Question: at which biaxial strain in the (0001) plane does the mean nearest-neighbour distance of GaInAsP (R3m) reach 2.4504 Å, within 0.0020 Å? We answer this with PBE calculations in VASP. The list of possible settings is fixed: -2, -1, 0, +1 and +2 %. Runs at other settings are not possible.

The first run, at +1 %, gives 2.4698 Å. The last result is too high. The relevant physics is that stretching a crystal usually moves its atoms apart. 0 % lies on the side this suggests. Its result is 2.4605 Å.

The last two runs suggest, by a straight line, a setting of about -1.1 %. The closest we can use is -1 %. It gives 2.4514 Å. This matches 2.4504 Å within the tolerance. No further runs are needed.